The question is which of 11 crystals that contain germanium has a band gap of 1.02 eV, within 0.20 eV. The band gap is calculated with RPBE in GPAW, one candidate at a time. Structural relaxation had been carried out separately, with PBEsol. The candidates and their known mean atomic mass are these:

| candidate | mean atomic mass (u) |
|---|---|
| Si2GeO6 (C222) | 25 |
| NiGeS2 (P-3m1) | 49 |
| Hf2SiGeO8 (I-4) | 49 |
| Pd3PtSi3Ge (Pm) | 84 |
| FeGe (P6/mmm) | 64 |
| GeSnO4 (P2_1/c) | 43 |
| Si2GeSnO8 (C2) | 31 |
| Ge2N2O (Cmc2_1) | 38 |
| Ti2GeSnO6 (Fm-3m) | 38 |
| GeO2 (Pbcn) | 35 |
| GeSnO4 (P-42_1m) | 43 |

Among crystals that contain germanium, a higher mean atomic mass has mostly come with a smaller band gap in earlier results, which guides the selection.

For Pd3PtSi3Ge, the first candidate, the band gap comes out as 0.00 eV. Since the result is too low, NiGeS2 is taken next, with its lower mean atomic mass of 49 u. It gives 0.00 eV. The result is too low, which points to a lower mean atomic mass. The next candidate is therefore Ti2GeSnO6, with a mean atomic mass of 38 u, and it gives 1.31 eV. Since the result is too high, GeSnO4 (P2_1/c) is taken next, with its higher mean atomic mass of 43 u. It gives 0.90 eV. The result meets the target of 1.02 eV within the tolerance, so this is the crystal sought.